The biaxial strain in its plane at which the band gap of BiSbSe3 (single layer) reaches 0.490 eV, within 0.010 eV, is sought by calculations with PBEsol in Quantum ESPRESSO. The calculations were performed on structures relaxed in advance with PBE. The available settings are limited to -1.2, 0, +1.2 and +2.4 %.

A value of 0.584 eV results from the initial run at 0 %. The value exceeds the target. Since the direction is not known from a single run, a second run is made at +1.2 %, giving 0.492 eV. The tolerance is met, and the search is concluded after two runs.